This search targets a minimum direct gap of 1.59 eV, within 0.01 eV, for GaAs (zinc blende), varying the biaxial strain in the (001) plane. All runs use PBE0@PBE in GPAW. Prior to these calculations, the structures were relaxed with PBE. Runs can be performed at -3, -2, -1 and 0 %, and at no other setting.

The search starts at 0 %, with a result of 1.42 eV. The first run used the extreme setting at one end of the available range, and its value was already too low. Only settings on one side of it could therefore raise the value, and the next run used −2 %, which gave 1.55 eV. The linear estimate from the last two runs is about −2.6 %. The run is made at −3 %, the nearest available setting, and gives 1.59 eV. This is within the tolerance, and the search was stopped after three runs.